## Matching a required defect formation energy among oxygen vacancies

Among 9 oxygen vacancies, one with a defect formation energy of 3.779 eV, within 0.200 eV, is sought. Calculations use PBEsol in the unnamed plane-wave code, one candidate per run.

The candidates and their maximum shifts of a host atom, from earlier calculations:

```
candidate  crystal structure                                                   defect  max. shift of a host atom (Å)
Sc2AlInO6                 R3                O vacancy (site 1 of 2), cell of 39 atoms                           0.31
RuWO4                P-42_1m       O vacancy (next to 2 Ru and 1 W), cell of 23 atoms                           0.50
Mg2VO3                  Immm                O vacancy (site 2 of 2), cell of 47 atoms                           0.15
LaLuY2O6                P3m1  O vacancy (next to 3 La, 6 O and 3 Y), cell of 29 atoms                           0.07
MnO2                P4_2/mnm                              O vacancy, cell of 23 atoms                           0.15
InCu3O2                 R-3m                              O vacancy, cell of 23 atoms                           1.13
Na2SeO4                 Fddd                              O vacancy, cell of 27 atoms                           0.28
Ti6NO                  P-31c                              O vacancy, cell of 63 atoms                           0.02
TiIrO4                  Cmmm      O vacancy (next to 1 Ir and 2 Ti), cell of 23 atoms                           0.51
```

In earlier results for oxygen vacancies, the maximum shift of a host atom and the defect formation energy mostly move in opposite directions. A candidate with a larger maximum shift of a host atom is therefore expected to have a lower defect formation energy.

First run: the O vacancy in RuWO4, giving 4.201 eV. The O vacancy in TiIrO4 follows, chosen for its larger maximum shift of a host atom of 0.51 Å. Result: 3.757 eV. With this result inside the tolerance, this crystal is the answer. The search ends.